At which pressure does the volume per atom of NaCl (rock salt) come to 22.680 Å³, within 0.200 Å³? Calculations with PBE in CP2K are used to answer this. Calculations are available only at the following settings: 0, 1, 2, 3 and 4 GPa.

A first calculation at 0 GPa gives 23.158 Å³. As the result to date is too high, and because pressure lowers the volume per atom, the search moves to 2 GPa. This gives 21.640 Å³. The last two runs, joined by a straight line, point to about 0.6 GPa. The nearest setting that can be used is 1 GPa, giving 22.336 Å³. The search ends without a suitable setting. The target of 22.680 Å³ lies between the results for the adjacent settings 0 GPa and 1 GPa, yet both fall outside the tolerance. The closer of the two is 1 GPa, with 22.336 Å³. A straight line between them reaches the target at roughly 0.6 GPa.